I want the share of Sn replaced by Hf at which SnO2 (rutile) has a lattice parameter a of 4.788 Å, to within 0.002 Å. To find it, I run PBEsol calculations in VASP. Only the following settings can be computed: 0, 25, 50, 75 and 100 %.

My first calculation is at 75 %, and the result is 4.807 Å. Since the result is too high and a single run shows no direction, I add a run at 50 %. It yields 4.794 Å. Still not far enough. I move on to 25 % and obtain 4.787 Å. The result lies within the tolerance, and I end the search. I estimate by interpolation between the runs that exactly 4.788 Å corresponds to about 28.6 %.